At what thickness of a film with (010) faces does HfTiN (Cmmm) reach a surface energy of 2.857 J/m², within 0.002 J/m²? I addressed this with a series of PBEsol calculations in VASP. Calculations can be carried out only at the following settings: 3.7, 7.5, 11.2 and 14.9 Å.

My first run used 7.5 Å and gave a value of 2.825 J/m². With the result below the target and no direction yet known, I tried 3.7 Å next, which gave 2.722 J/m². The value moved away from the target. I therefore reversed direction and ran at 11.2 Å, obtaining 2.850 J/m². The result approached the target but did not reach it. Going on to 14.9 Å gave 2.856 J/m². This lies within the tolerance around the target of 2.857 J/m², so I ended the search after four runs.